# Identification of a crystal with a specified maximum zone-centre phonon frequency without LO shift among crystals of three elements

The aim is to identify which of 14 crystals of three elements has a maximum zone-centre phonon frequency without LO shift of 871.13 cm⁻¹, within 20.00 cm⁻¹. The maximum zone-centre phonon frequency without LO shift is calculated for one candidate at a time with PBEsol in VASP 6.6.1.

The table below lists the mean nearest-neighbour distance of the candidates, as determined in earlier calculations.

| candidate | structure | mean nearest-neighbour distance (Å) |
|---|---|---|
| Li2AlAg | Heusler | 2.67 |
| TaNb2P3 | Cc | 2.51 |
| TiNbMo2 | Cmmm | 2.69 |
| TiNiSi | Pnma | 2.38 |
| SrAlGe | P-6m2 | 2.78 |
| ZrHfB2 | P4/mmm | 2.41 |
| Mn2TeSe | R-3m | 2.68 |
| CuPdSn2 | P-3m1 | 2.66 |
| Ge2TeS | Cm | 2.59 |
| ScGaAg2 | Heusler | 2.81 |
| Si5PbC6 | P31m | 1.91 |
| Ga4As3P | P-43m | 2.40 |
| TaNbTe8 | P422 | 2.87 |
| CaLiN | Pnma | 2.18 |

In earlier results for crystals of three elements, the mean nearest-neighbour distance and the maximum zone-centre phonon frequency without LO shift mostly move in opposite directions: a larger mean nearest-neighbour distance goes with a lower maximum zone-centre phonon frequency without LO shift. This trend is used in selecting the next candidate.

1. TiNbMo2 was calculated first and yielded 248.95 cm⁻¹.
2. To bring the value up, the next pick had a smaller mean nearest-neighbour distance. It was Si5PbC6, whose mean nearest-neighbour distance was 1.91 Å, and the result was 876.84 cm⁻¹.

A suitable crystal has been found in Si5PbC6, with 876.84 cm⁻¹, after two runs in total.